The task was to find, by calculation with r2SCAN+D3(BJ)-ATM in the unnamed plane-wave code, the biaxial strain in the (11-20) plane at which SiC (P3m1) has a mean nearest-neighbour distance of 1.899 Å within 0.002 Å. Keep in mind that we can run it at -1.5, 0, +1.5 and +3 %, and at no other setting.

The first setting tried was 0 %, and it gave 1.880 Å.

Up to now the value is too low. It is known that stretching a crystal usually moves its atoms apart. Following that, the search moves on to +3 %, where the result is 1.898 Å. That meets the target within the tolerance, so there was no need to go further. In all, the search used two runs.